The question here is which strain along [0001] under uniaxial stress brings the band gap of GaN (wurtzite) to 2.709 eV, within 0.010 eV. We answer it with G0W0@PBE calculations in VASP 6.6.1. The structures themselves were not relaxed in these calculations. That step had been done earlier with PBE. The possible settings are -2, -1, 0, +1 and +2 %. Runs at other values are not an option.

The search opens at 0 %, with a result of 2.821 eV. It is too high so far, but one run alone cannot tell us which way to move. A second run at -1 % gives 2.859 eV.

Drawing a straight line through the last two results puts the target near +2.9 %. We take +2 %, the closest setting on offer, and get 2.600 eV. A linear estimate from the last two runs points to about +0.7 %. The nearest setting we can use is +1 %, and it gives 2.715 eV. This is close enough to the target of 2.709 eV, and the search stops.